We search 8 crystals of the CdI2 type for one with an elastic constant C33 of 278.1 GPa. A deviation of up to 9.0 GPa is accepted. Each candidate is calculated in turn with PET-OMat-S in UPET. The following table lists the mean nearest-neighbour distance of the candidates. Each value is taken from earlier calculations.

\begin{tabular}{lr}
\hline
candidate & mean nearest-neighbour distance (Å) \\
\hline
LiCu2 & 2.57 \\
Ta2B & 2.26 \\
Al2Co & 2.46 \\
CoNi2 & 2.47 \\
Co2Rh & 2.50 \\
Co2Ag & 2.49 \\
NaGe2 & 2.74 \\
Cu2Ir & 2.58 \\
\hline
\end{tabular}

Earlier results for crystals of the CdI2 type show a pattern. Those with a larger mean nearest-neighbour distance mostly have a lower elastic constant C33. This guides our choice among them.

1. The first candidate is Ta2B. Its elastic constant C33 comes out at 415.0 GPa.
2. The result is too high. The search moves to a larger mean nearest-neighbour distance. The next candidate is Al2Co, at 2.46 Å. It yields 272.5 GPa.

The value meets the target of 278.1 GPa. The search ends with this crystal.